This search covers 12 crystals that contain caesium and looks for a mean nearest-neighbour distance of 2.4576 Å within 0.0700 Å, using r2SCAN+rVV10 as implemented in VASP for one candidate after another.

For every candidate we already know the mean atomic mass. It is listed below.

| candidate | structure | mean atomic mass (u) |
|---|---|---|
| CsAu | CsCl type | 164.94 |
| CsKLaAgCl6 | F-43m | 63.15 |
| Cs2PtC2 | P-3m1 | 96.98 |
| CsCaBr3 | cubic perovskite | 82.54 |
| CsReO4 | I4_1/amd | 63.85 |
| Cs2Te | antifluorite | 131.14 |
| Cs2CaH2Cl2 | P4/mmm | 54.12 |
| CsNaTa2O6 | Amm2 | 61.38 |
| Cs2PdI6 | I4/mmm | 125.96 |
| Cs2Al2Sb2O7 | P-3m1 | 51.95 |
| CsH | rock salt | 66.96 |
| CsF | rock salt | 75.95 |

To pick candidates we lean on earlier results for crystals that contain caesium: those with a higher mean atomic mass mostly have a larger mean nearest-neighbour distance.

We begin with CsF and obtain 2.9769 Å. Too high. The next candidate is Cs2CaH2Cl2, with a lower mean atomic mass of 54.12 u, and it gives 2.7494 Å. Above target, so we go to Cs2Al2Sb2O7, whose mean atomic mass is lower at 51.95 u. Result: 1.9918 Å. Closing this search with no result. The mean atomic mass we need lies between 51.95 u and 54.12 u, judging from the results and from the rule we used to choose candidates. There is no candidate left untried in that range. Our best result was 2.7494 Å, obtained for Cs2CaH2Cl2.